Which of 12 crystals that contain scandium has an effective electron mass of 1.41 mₑ, within 0.05 mₑ, is examined here with SCAN in VASP, the effective electron mass being calculated for one candidate at a time. For each candidate, the band gap obtained in earlier calculations is given in the table below.

\begin{tabular}{lr}
\hline
candidate & band gap (eV) \\
\hline
ScInN2 (P-4m2) & 1.56 \\
ScIn5N6 (P31m) & 0.93 \\
ScAl2Ga2N5 (R3m) & 2.97 \\
La2YScO6 (P3m1) & 3.96 \\
Sc2O3 (Pbcn) & 4.14 \\
Sc3InO6 (Pc) & 4.39 \\
ScAl2GaN4 (P4/mmm) & 1.22 \\
YScGa2N4 (I-4) & 2.87 \\
ScBO3 (R-3c) & 4.85 \\
ScInO3 (Pna2\_1) & 3.26 \\
Sc2AlGaN4 (I-4) & 3.16 \\
LuScAl2Se6 (P2\_1/c) & 0.81 \\
\hline
\end{tabular}

For crystals that contain scandium, it is known from earlier results that the effective electron mass is mostly larger where the band gap is larger. This relation served as a guide in the search.

1. The search is begun with ScInN2, giving 0.27 mₑ.
2. The value is too low, and Sc2O3, having a larger band gap of 4.14 eV, is therefore examined. It gives 1.41 mₑ.

The target of 1.41 mₑ is reached within the tolerance, and the search was completed after two runs with this crystal.